WC calculations in FLEUR, one candidate at a time, are used to find which of 12 crystals of four elements reaches a band gap of 0.8 eV within 0.1 eV. Structures were relaxed beforehand with HSE06. The table gives the known mean atomic mass of every candidate.

| candidate | mean atomic mass (u) |
|---|---|
| Al2CuAsTe2 (I-4m2) | 74.61 |
| Sr2ZrHfO6 (I4/m) | 54.09 |
| Mg2HfTiO6 (R3) | 37.10 |
| Zn2GaAgSe4 (I-42m) | 78.03 |
| LaLuAl2O6 (P4/mmm) | 46.38 |
| Sr2NbAlO6 (Fm-3m) | 39.11 |
| AlGaIn2N4 (Cmmm) | 47.80 |
| Mg2NbAlO6 (Fm-3m) | 26.45 |
| Ca3ZrHf2N6 (C2/m) | 54.37 |
| Mg2SiGeO6 (C2/m) | 24.53 |
| AlAu2BSe4 (I-4) | 93.45 |
| SiGeSn2O8 (I-4m2) | 38.84 |

The choice is guided by earlier results for crystals of four elements: those with a higher mean atomic mass mostly have a smaller band gap. The calculation begins with Zn2GaAgSe4 and yields 0.6 eV. The value is too low. Al2CuAsTe2, with a lower mean atomic mass (74.61 u), gives 0.8 eV. After two runs, Al2CuAsTe2 gives 0.8 eV and meets the target.